The task is to find, among 10 crystals of space group Immm, one whose bulk modulus equals 193.6 GPa within 10.0 GPa. Calculations with MACE-MPA-0 in MACE 0.3.16 are done one candidate at a time. We begin with known results. Earlier calculations provide the volume per atom of each candidate, as listed below.

| candidate | volume per atom (Å³) |
|---|---|
| ZrTa4C5 | 11.49 |
| Ta2Nb3C5 | 11.33 |
| Ca4CdO5 | 13.98 |
| Rh2Ru | 14.11 |
| Sr3Ni2O5 | 14.50 |
| KNi2Sb2P2 | 22.96 |
| Ta2VC3 | 10.56 |
| Lu2In3N5 | 12.98 |
| Zr2Hf3CN4 | 11.99 |
| NiPd2Si6 | 15.42 |

We draw on earlier results for crystals of space group Immm. In these, a larger volume per atom usually comes with a lower bulk modulus. The search is guided accordingly.

First, Ca4CdO5 is calculated. Its bulk modulus is 106.2 GPa. Too low. We move to a smaller volume per atom and select Ta2Nb3C5, with 11.33 Å³. There the value is 355.7 GPa. On a linear estimate, the target corresponds to a volume per atom of about 13.05 Å³. The nearest remaining candidate is Lu2In3N5, with a volume per atom of 12.98 Å³. It yields 170.1 GPa. The last two results define a straight line. It reaches the target at a volume per atom of about 12.77 Å³. Among those left, Zr2Hf3CN4 is closest, at 11.99 Å³, and gives 277.9 GPa. This search closes without a result after four runs. Its guiding rule and the values found so far point to a volume per atom above 11.99 Å³ and below 12.98 Å³. No candidate left untried lies in that window. The best approach was 170.1 GPa, for Lu2In3N5.